### The lattice parameter a of ZrHfO4 (P4/mmm) as a function of pressure: locating the target

The question for ZrHfO4 (P4/mmm) is at which pressure its lattice parameter a reaches 3.5592 Å, within 0.0040 Å. We are answering it with MACE-MPA-0 calculations in MACE. Only 0, 5, 10 and 15 GPa are open to us as settings for the runs.

Starting from 0 GPa, we get 3.6177 Å. Our current value is too high, and pressure usually shortens the lattice parameters. That tells us which side to search, so the next setting was 5 GPa, giving 3.5938 Å. A linear estimate from the last two runs points to about 12.2 GPa. The nearest available setting is 10 GPa, and it gives 3.5721 Å. From the last two points, a straight line hits the target at roughly 13.0 GPa. The closest setting on offer is 15 GPa, with a result of 3.5522 Å. The search ends without a match. The target of 3.5592 Å falls between the results for 10 GPa and 15 GPa, two neighbouring settings, yet both miss the tolerance. 15 GPa comes closest at 3.5522 Å, and interpolating linearly puts the target at roughly 13.2 GPa.